The strain along [100] under uniaxial stress at which VWO4 (Pmma) reaches a chosen transverse strain

We look for the strain along [100] under uniaxial stress that brings the transverse strain of VWO4 (Pmma) to −0.37 %, allowing a deviation of 0.04 %. Each run uses PBE in VASP 6.6.1. Keep in mind that the crystal can be computed at -1, -0.5, +0.5 and +1 % only.

The first run, at +0.5 %, gives −0.21 %.

The value so far is too high. Since a crystal that is stretched in one direction usually shrinks across it, the next setting to try is +1 %, which gives −0.39 %. With −0.39 % at +1 %, the target is met. In all, two runs were needed.